A step-by-step screen of crystals that contain rubidium for a wanted maximum zone-centre phonon frequency without LO shift

Suppose we need a crystal with a maximum zone-centre phonon frequency without LO shift of 139.32 cm⁻¹, within 10.00 cm⁻¹, and we have 12 crystals that contain rubidium to choose from. The maximum zone-centre phonon frequency without LO shift is calculated with PET-OMat-S in UPET, one candidate at a time. The table below lists the mean nearest-neighbour distance of all candidates, taken from calculations done earlier.

```
candidate    structure  mean nearest-neighbour distance (Å)
RbYBr2Cl2          R3m                               2.8999
RbLaV2O6         Fm-3m                               2.1254
RbNaSn2I6       P4/mmm                               3.3753
Rb2MoCl6         Fm-3m                               2.6701
Rb2Sr2I3Cl3       Pmmm                               3.2140
RbTiPBr2         P-6m2                               2.6913
Rb2TeF6          Fm-3m                               2.3476
RbLuTeSe          Pmm2                               2.9182
RbKLa2S4          C2/m                               3.0165
RbKLu2S4          C2/m                               2.8439
Rb5Cd2As3       I4/mmm                               3.3268
Rb2TaCl6         Fm-3m                               2.6952
```

Earlier work on crystals that contain rubidium shows a trend that helps here, since a larger mean nearest-neighbour distance tends to come with a lower maximum zone-centre phonon frequency without LO shift. Following this trend, we can pick the next candidate more sensibly.

A first calculation for Rb2TeF6 gives 496.44 cm⁻¹. This is too high, so we next try a crystal with a larger mean nearest-neighbour distance: Rb2Sr2I3Cl3, whose mean nearest-neighbour distance is 3.2140 Å. It gives 239.55 cm⁻¹. To bring the value down toward the target, we pick a crystal with a larger mean nearest-neighbour distance, namely RbNaSn2I6 with 3.3753 Å. It yields 112.43 cm⁻¹. From a linear estimate based on the last two results, the target lies at a mean nearest-neighbour distance of about 3.3412 Å. Among those left, Rb5Cd2As3 is nearest (3.3268 Å) and gives 136.58 cm⁻¹. With this result we have found the crystal we were after, and no further calculations are needed. In total, the search for 139.32 cm⁻¹ took four runs.